Problem: find one of 13 crystals that contain germanium with a formation energy of -1.63 eV/atom, allowing 0.09 eV/atom. Calculations use WC in SIESTA 5.4.2, one candidate at a time. Known values of the mean atomic mass for the candidates are as follows.

| candidate | mean atomic mass (u) |
|---|---|
| GeSn (P3m1) | 95.67 |
| GeSn2Pb (Pm) | 129.31 |
| TiTaSiGe (Pmmm) | 82.38 |
| Ti2GeO6 (C222) | 29.37 |
| La2HgGeO6 (P4/mmm) | 64.70 |
| Ge2SiN4 (R3m) | 32.77 |
| Ni2Pd2SiGe (P4mm) | 71.82 |
| SiGePbC (R3m) | 79.98 |
| Hf3Ge3N8 (Pm) | 61.82 |
| GeBiSbSe4 (I-4m2) | 102.75 |
| TaSiGeC (R3m) | 73.42 |
| ZnCdGe2O6 (R3) | 41.90 |
| MgGeN2 (R3m) | 31.24 |

Earlier results for crystals that contain germanium show that those with a higher mean atomic mass mostly have a higher formation energy. This guides the choice of the next candidate.

We begin with GeSn2Pb and obtain 0.16 eV/atom.

The value exceeds the target, so the choice moves to a lower mean atomic mass. Ni2Pd2SiGe (71.82 u) gives -0.57 eV/atom.

This result is too high. A crystal with a lower mean atomic mass is tried next. That is ZnCdGe2O6, with a mean atomic mass of 41.90 u. It gives -1.66 eV/atom.

This crystal is the one sought, and the search ends.